Target: a shear modulus of 46.1 GPa, within 4.0 GPa, among 12 crystals of space group Imm2 that contain carbon. Candidates are calculated one at a time with PET-OMat-S in UPET. Earlier calculations give the following values of volume per atom for the candidates.

```
candidate  volume per atom (Å³)
SiGe8C                    20.80
GeSn3C2                   20.15
GeSn5C4                   18.53
TiTa5C3N3                 11.78
Ta4Nb4P7C                 15.60
Si5C                      16.49
Hf2MoCN2                  11.43
Ti3MoCN                   12.87
Sc3CoB2C2                 11.95
SiGeC14                    7.11
Ta5VC3N3                  11.60
Ta4Nb4PC7                 12.30
```

The choice relies on earlier results for crystals of space group Imm2 that contain carbon: where the volume per atom is larger, the shear modulus is mostly lower.

TiTa5C3N3 is calculated first: 152.0 GPa. Above target. GeSn5C4, whose volume per atom is larger at 18.53 Å³, gives 61.2 GPa. From a straight line through the last two points, the target corresponds to a volume per atom of about 19.65 Å³. GeSn3C2, at 20.15 Å³, comes nearest among those left and yields 46.8 GPa. This crystal is the one sought. Search complete.